We determine the shear strain between [110] and [001] at which the mean nearest-neighbour distance of FeCo7 (P4/mmm) reaches 2.480 Å to within 0.002 Å, using EAM calculations in LAMMPS. The search is restricted to the discrete settings 0, +1.12, +2.25 and +3.38 %.

A first run is performed at 0 % and gives 2.509 Å.
The starting setting lay at the end of the available range and produced a value that was too high. Only settings on one side are thus admissible, and +2.25 %, tested next, gives 2.481 Å.
The result agrees with 2.480 Å to within the tolerance, so the search ends here, after two runs in total.